Finding the strain along [1-100] under uniaxial stress that gives Bi2Te2Se (R-3m) a chosen volume per atom

This search looks for the strain along [1-100] under uniaxial stress at which the volume per atom of Bi2Te2Se (R-3m) equals 31.20 Å³, to within 0.01 Å³. All runs are done with LDA in CP2K. Only -1.5, -0.75, 0, +0.75 and +1.5 % are possible as settings for the runs.

A first run at 0 % gives 31.18 Å³. The current result is too low, and stretching a crystal usually gives it more volume. The search therefore continues with +0.75 %, which gives 31.25 Å³. Both 0 % and +0.75 % fall outside the tolerance, although the target of 31.20 Å³ lies between their results. They are neighbours, so no setting remains between them. The nearest result is that of 0 %, 31.18 Å³. A straight line through the two results meets the target near +0.21 %.